To find the biaxial strain in the (0001) plane at which the density of Hf5Ga3 (P6_3/mcm) comes to 12.236 g/cm³ (within 0.040 g/cm³), I did a series of PBEsol calculations with VASP 6.6.1. Runs are possible at -2.4, -1.2, 0, +1.2 and +2.4 % and at no setting in between.

First I tried 0 % and got 12.043 g/cm³. With the current value too low, and given that stretching a crystal usually lowers its density, the sensible next step was -1.2 %. It produced 12.238 g/cm³. This lands close enough to the target of 12.236 g/cm³, and the search ended after two runs.